Which of 12 crystals that contain indium has a minimum direct gap of 0.20 eV, within 0.05 eV? The minimum direct gap is calculated with LDA in SIESTA, one candidate at a time.

For all candidates the mean atomic mass is known beforehand:

| candidate | mean atomic mass (u) |
|---|---|
| ScInBN3 (P3m1) | 35 |
| Ga3InTe4 (P3m1) | 104 |
| Sc2InN3 (Immm) | 41 |
| InB2N3 (Fmm2) | 30 |
| InSbSe3 (R3m) | 95 |
| InBPN (R3m) | 43 |
| InP (P4_2/mnm) | 73 |
| Al4InSb5 (Cm) | 83 |
| Al2Ga5InSe8 (P3m1) | 72 |
| In5AsP4 (R3m) | 77 |
| InBSbP (P3m1) | 70 |
| InSb2BrO4 (P4/mmm) | 63 |

In earlier results for crystals that contain indium, mean atomic mass and minimum direct gap mostly move in opposite directions, a higher mean atomic mass coming with lower values of minimum direct gap. The next candidate is chosen accordingly. The first candidate is InBSbP, with a minimum direct gap of 0.70 eV. This is above the target. A candidate with a higher mean atomic mass should help, and Al4InSb5 has one, at 83 u. Its result is 1.10 eV. The step to Al4InSb5 went away from the target despite the rule of thumb. Since the mean atomic mass is not all that counts, the search goes on. Since the value is above the target, we turn to Ga3InTe4, with a higher mean atomic mass of 104 u. It returns 0.17 eV. Being close enough to 0.20 eV, this crystal ends the search.